At what strain along [001] under uniaxial stress does Ta3SbO10 (Pmm2) reach a band gap of 1.219 eV, within 0.010 eV? I worked it out with PBEsol calculations in Quantum ESPRESSO. My runs are limited to -1.2, 0, +1.2 and +2.4 %, with nothing in between.

I started at 0 % and got 1.296 eV. That is too high, and one run doesn't tell me which way to go, so I made a second run at +2.4 %. It gives 1.129 eV. The straight line through the last two results hits the target around +1.1 %. The closest setting is +1.2 %, and that gives 1.215 eV. That meets the target: at +1.2 % I get 1.215 eV, after three runs in total.